The biaxial strain in the (001) plane that gives Ga2InP3 (Imm2) a chosen minimum direct gap

At which biaxial strain in the (001) plane does the minimum direct gap of Ga2InP3 (Imm2) reach 2.048 eV? A deviation of 0.020 eV is allowed. The runs use HSE06@PBE in GPAW. These calculations used fixed structures. They had been relaxed earlier with PBEsol. The settings at which a calculation may be performed are restricted to -2, -1, 0, +1 and +2 %.

The first result is 2.105 eV. It comes from the run at 0 %. The value is above the target. The direction is not yet known. A second run at +2 % gives 1.883 eV. Now the target is enclosed by the runs at 0 % and +2 %. The next setting, +1 %, sits between them. It gives 2.035 eV. The value is close enough to the target. No further runs are needed. An interpolation between the runs gives a setting of about +0.81 % for exactly 2.048 eV.